# Searching crystals of three elements for a crystal with a given effective hole mass

For 11 crystals of three elements, the effective hole mass is calculated with PBE+D3(BJ) in the unnamed code, candidate by candidate, until one reaches 0.42 mₑ within 0.07 mₑ. The following table lists the minimum direct gap for each candidate, taken from earlier calculations.

| candidate | minimum direct gap (eV) |
|---|---|
| La4Te3S3 (R3m) | 0.97 |
| W3MoS8 (Imm2) | 1.52 |
| In2SeS (P-3m1) | 0.55 |
| Hf3Se2S4 (C2/m) | 0.85 |
| GaTeCl (Pnnm) | 2.15 |
| ScNbS4 (I-4) | 1.98 |
| Hf2Se3S (C2/m) | 0.39 |
| GaInSe2 (P-3m1) | 0.42 |
| SiGeN2 (P3m1) | 1.46 |
| Y2SeS2 (P-3m1) | 1.91 |
| TaBiC2 (P6_3mc) | 1.22 |

Among crystals of three elements, a larger minimum direct gap mostly goes with a larger effective hole mass, according to earlier results. This guides the choice of candidates. The first candidate is In2SeS, with an effective hole mass of 0.18 mₑ. Too low. The next candidate, Hf3Se2S4, has a larger minimum direct gap of 0.85 eV and gives 0.27 mₑ. Linear estimate from the last two results: a minimum direct gap of about 1.35 eV. Nearest candidate left: SiGeN2, with 1.46 eV, giving 0.52 mₑ. From the last two results, a linear estimate puts the target at about 1.22 eV in minimum direct gap. Among those left, TaBiC2 is nearest at 1.22 eV, and its result is 0.39 mₑ. With this value inside the tolerance, the crystal is the one sought, and the workflow finishes after four runs.